Search over strain along [11-20] under uniaxial stress for a chosen Fermi velocity of SiTe2 (CdI2 type)

Target: a Fermi velocity of 5.04 ×10⁵ m/s for SiTe2 (CdI2 type), within 0.01 ×10⁵ m/s. Calculations with r2SCAN+D3(BJ) in the unnamed plane-wave code search over strain along [11-20] under uniaxial stress. The search is limited to runs at -2, -1, 0, +1 and +2 %.

Starting at -2 % gives 5.33 ×10⁵ m/s.

The first run used the extreme setting and gave a value that is too high, so only settings on one side remain. The next is 0 %, which gives 5.18 ×10⁵ m/s.

On a straight line through the last two points, the target lies at about +1.9 %. A run at the nearest setting, +2 %, gives 5.04 ×10⁵ m/s.

That is close enough to 5.04 ×10⁵ m/s, within tolerance, so no further run is made.

The runs above, in sequence:

| strain (%) | mean Fermi velocity (×10⁵ m/s) |
|---|---|
| -2 | 5.33 |
| 0 | 5.18 |
| 2 | 5.04 |